# Search among crystals of space group R3m that contain sulfur for a target band gap

It is to be determined which of 14 crystals of space group R3m that contain sulfur reaches a band gap of 2.02 eV, with a tolerance of 0.09 eV. The calculations are run one candidate at a time in VASP, with PBE.

The candidates are listed with their known mean atomic mass.

| candidate | mean atomic mass (u) |
|---|---|
| NbCu3SeS3 | 57 |
| GeS | 52 |
| Cd5Hg3Se4S4 | 100 |
| Ge4SeS3 | 58 |
| MgHg3SeS3 | 100 |
| Mn4Te2SeS | 73 |
| ZnS | 49 |
| CrCuS2 | 45 |
| Mg2SeS | 40 |
| Mg4CdS5 | 37 |
| MgZn3HgS5 | 58 |
| Zn4HgS5 | 62 |
| Tl3SbS3 | 119 |
| InCuSeS | 72 |

The candidates were chosen with the help of a trend seen in earlier results for crystals of space group R3m that contain sulfur: where the mean atomic mass is higher, the band gap is mostly smaller. GeS is calculated first, and its band gap comes out as 0.51 eV. With the result below the target, Mg4CdS5 is calculated next, as its mean atomic mass of 37 u is lower. This yields 2.25 eV. Following a straight line through the last two results, a mean atomic mass of about 39 u should fit. Mg2SeS, with 40 u, is the nearest remaining and gives 2.64 eV. With Mg2SeS, the result moved away from the target instead of toward it. The mean atomic mass is evidently not all that counts, and further candidates are tried. Since the value is too high, a higher mean atomic mass is looked for. ZnS (49 u) is chosen and gives 2.03 eV. Since the result lies within the tolerance of the target, the search among the crystals is ended here, after four runs.